### Required share of N replaced by As for a given mean nearest-neighbour distance of GaInN2 (Pmc2_1)

I need the share of N replaced by As at which GaInN2 (Pmc2_1) has a mean nearest-neighbour distance of 2.22 Å, with a tolerance of 0.02 Å. To find it I ran PET-MAD-S 1.6 calculations in UPET 0.3.1 at several settings. I can run the calculation at 0, 25, 50, 75 and 100 % and at no other setting.

My first setting was 0 %, which gives 2.00 Å. I began at one end of the available settings. The value was too low, so the only settings left to try were on one side, and I continued with 25 %. It gave 2.09 Å. A linear estimate from the last two points puts the target near 61 %. I ran the closest setting, 50 %, and got 2.15 Å. A straight line through the last two runs reaches the target at about 79 %. The nearest available setting is 75 %, which gives 2.27 Å. No setting meets the target. The target of 2.22 Å lies between the results for 50 % and 75 %, which are neighbours, but neither is within tolerance. The closest is 75 % with 2.27 Å. A straight line between the two results reaches 2.22 Å at about 65 %.